I looked for the strain along [0001] under uniaxial stress at which the mean nearest-neighbour distance of Co2NiSi6 (P-3m1) comes to 2.288 Å, within 0.002 Å, using MACE-MPA-0 in MACE 0.3.16. The setup allows runs at -2.4, -1.2, 0, +1.2 and +2.4 % and at no other settings.

I started at 0 %, which gives 2.309 Å. The value so far is too high. Since stretching a crystal usually moves its atoms apart, the next run was -2.4 %, which gave 2.289 Å. This meets the target of 2.288 Å within the tolerance, and the search stops after two runs.